## Reaching a wanted mean nearest-neighbour distance in NbN (WC type) by adjusting the thickness of a film with (11-20) faces

The question for NbN (WC type) is this: at which thickness of a film with (11-20) faces does its mean nearest-neighbour distance come to 2.142 Å, within 0.002 Å? Calculations with PBEsol in Quantum ESPRESSO will tell us. The only settings at which we can run the calculation are 4.4, 5.9, 7.3 and 8.8 Å.

Our first run is made at 7.3 Å and returns 2.131 Å.

This is too low, and a single run does not tell us which way to move, so we make a second run at 8.8 Å. It gives 2.141 Å.

Since this is within the tolerance of the target, the search ends at this point.